Setting the elastic constant C13 of PdTe2 (CdI2 type) by pressure

The aim is to find the pressure at which PdTe2 (CdI2 type) has an elastic constant C13 of 51.6 GPa within 0.7 GPa, using PBEsol calculations in VASP. Runs are available only at 0, 0.5, 1 and 2 GPa.

A first calculation at 0 GPa yields 48.3 GPa. The first result, obtained at the outermost setting, is under the target. All remaining settings therefore lie in one direction, and the next run, with 0.5 GPa, gives 51.5 GPa. The result matches the target of 51.6 GPa within the tolerance, so the search stops after two runs.